I now ask what strain along [0001] under uniaxial stress brings the density of ErSc (WC type) to 6.425 g/cm³, allowing a tolerance of 0.005 g/cm³. To find out, I carried out a series of MACE-MPA-0 calculations in MACE. The available data are limited to the settings -1.5, -0.75, 0, +0.75 and +1.5 %.

The run at +1.5 %, with which I began, gives 6.349 g/cm³. The value so far is too low. Since stretching a crystal usually lowers its density, I move to +0.75 %, which gives 6.374 g/cm³. Drawing a straight line through the two most recent points, I expect the target at about -0.78 %. The nearest setting I can use is -0.75 %, giving 6.426 g/cm³. This meets the target of 6.425 g/cm³ within the tolerance, which concludes the search.